Find the pressure at which Ba2ZrSnO6 (Fm-3m) has a density of 6.789 g/cm³, within 0.020 g/cm³. The runs use PET-OMat-S in UPET 0.3.1. Runs are possible only at 0, 2, 4, 6 and 8 GPa.

We begin at 6 GPa and obtain 6.716 g/cm³.

The value is too low. We know that pressure raises the density, so 8 GPa is the setting to try, and it yields 6.793 g/cm³. This lies within the tolerance, so the search ends after two runs.